Sought: the pressure that brings the linear thermal expansion coefficient at 300 K of ZrCo2Si2 (I4/mmm) to 6.5 ×10⁻⁶/K, within 0.2 ×10⁻⁶/K. Each run uses PET-OMAD-S in UPET. The choice is limited to 0, 5, 10, 15 and 20 GPa, since calculations are possible at these settings and at no others.

Starting at 0 GPa, the result is 8.5 ×10⁻⁶/K. The search began at the limit of the available settings, and the result there was too high. With only one direction left open, the next run took 5 GPa and returned 7.6 ×10⁻⁶/K. Drawing a straight line through the last two results puts the target near 11.1 GPa. The run at 10 GPa, the nearest setting, gives 6.6 ×10⁻⁶/K. This is within the tolerance. The search is complete after three runs.